The aim is to find, among 11 crystals that contain aluminium, one with a minimum direct gap of 3.580 eV (tolerance 0.200 eV). Candidates are calculated one by one using PBE+D4 in VASP 6.6.1.

For each candidate, the volume per atom is already known from earlier calculations and is given here.

| candidate | structure | volume per atom (Å³) |
|---|---|---|
| AlBN2 | P-3m1 | 12.0 |
| GaAlAs2 | Pmc2_1 | 22.8 |
| AlIn2P3 | P3m1 | 23.7 |
| LiAlO2 | R-3m | 8.0 |
| AlBN2 | P3m1 | 8.3 |
| AlSb | wurtzite | 29.1 |
| LaAlO3 | cubic perovskite | 10.8 |
| MgAlInO4 | R3m | 11.3 |
| AlIn2As3 | Imm2 | 26.4 |
| AlGaIn2S6 | P-6m2 | 20.7 |
| AlInSbAs | Pmm2 | 28.5 |

Earlier work on crystals that contain aluminium suggests that their volumes per atom and minimum direct gaps mostly move in opposite directions, a larger volume per atom going with a smaller minimum direct gap. That guided the selection here. Starting with AlBN2 (P-3m1), the calculated minimum direct gap is 2.020 eV. As the result falls short of the target, the next candidate has a smaller volume per atom. LiAlO2 (8.0 Å³) yields 6.568 eV. On a linear estimate the target corresponds to a volume per atom of about 10.6 Å³. Among those left, LaAlO3 lies closest with 10.8 Å³. Its result is 3.643 eV. The search ends with this crystal, whose result is within the tolerance.